For Ga2InAs3 (Imm2), the pressure is adjusted until the change in volume per atom comes to −1.060 %, within 0.100 %. The change in volume per atom is calculated with LDA in SIESTA. Runs are available only at 0.5, 1, 1.5 and 2 GPa.

The first setting is 2 GPa. It gives −2.748 %.

The starting setting was the most extreme one available. Its value fell short of the target. Settings on the far side do not exist, so the search moved the other way. With 1 GPa, the value is −1.431 %.

The last two runs, joined by a straight line, point to about 0.72 GPa. The next run is at 0.5 GPa, the nearest setting. It gives −0.735 %.

No setting meets the target of −1.060 %. The two neighbouring settings 0.5 GPa and 1 GPa give results on either side of it. Both miss the tolerance. The best available setting is 0.5 GPa, which gives −0.735 %. Linear interpolation puts the target near 0.73 GPa.